# Choosing the strain along [11-20] under uniaxial stress that gives RhMo (WC type) a target Fermi velocity

In this exercise we ask at which strain along [11-20] under uniaxial stress the Fermi velocity of RhMo (WC type) reaches 4.82 ×10⁵ m/s, within 0.01 ×10⁵ m/s. We answer it with PBEsol calculations in Quantum ESPRESSO. Only the settings 0, +0.75, +1.5 and +2.25 % are open to us, so we work with these.

We start at 0 %. The result is 4.93 ×10⁵ m/s.

We began at one end of the range and got a value above the target. The search can only continue in one direction now. Trying +0.75 % gives 4.88 ×10⁵ m/s.

Using a linear estimate through the last two points gives about +1.65 %. The nearest setting is +1.5 %, and there the value is 4.82 ×10⁵ m/s.

That is within the tolerance of the target, so no further runs are needed.

The table below lists every run described above, in the order in which it was made.

| strain (%) | mean Fermi velocity (×10⁵ m/s) |
|---|---|
| 0 | 4.93 |
| 0.75 | 4.88 |
| 1.5 | 4.82 |